Calculations with PET-OMat-S in UPET are used to answer one question: at which biaxial strain in the (0001) plane does Nb3CN2 (P-6m2) reach a mean nearest-neighbour distance of 2.248 Å, within 0.002 Å? Not every setting can be computed. The runs are limited to -4.5, -3, -1.5 and 0 %.

We start at −3 %. The result is 2.223 Å. Here the result is too low. Since stretching a crystal usually moves its atoms apart, we can tell where to look rather than guess. The next run uses −1.5 %, and it yields 2.235 Å. The last two runs define a straight line. It meets the target at about +0.1 %, so we take the nearest setting, 0 %. The result is 2.249 Å. We are now within the tolerance, and the search is complete.